## Finding the biaxial strain in the (010) plane that gives Ge7Sn5 (C2) a desired volume per atom

For Ge7Sn5 (C2), we searched for the biaxial strain in the (010) plane that brings the volume per atom to 25.39 Å³, allowing a deviation of 0.06 Å³, using MACE-MPA-0 as implemented in MACE 0.3.16. Runs are available at -1.5, 0, +1.5 and +3 % and at no other settings.

The first run, at 0 %, gives 25.75 Å³.

The value so far is too high. Since stretching a crystal usually gives it more volume, the next run moved to -1.5 %, which gave 25.36 Å³.

This is close enough to 25.39 Å³ to satisfy the tolerance, and the search stops at this point.

If we interpolate between the calculated points, a value of exactly 25.39 Å³ corresponds to about -1.38 %.